The biaxial strain in the (010) plane at which the density of ZnAl2Ni (P2_1/m) comes to 5.187 g/cm³, within 0.009 g/cm³, is sought. Calculations were performed with PBE in VASP. No settings other than -2, -1, 0, +1 and +2 % were considered in the calculations.

The search is started at 0 %, where 5.150 g/cm³ is obtained.

The next run used -1 %, which gave 5.189 g/cm³. This setting was chosen on the side indicated by physics, since stretching a crystal usually lowers its density and the preceding value was too low. The deviation from the target is within the tolerance. The search was therefore closed.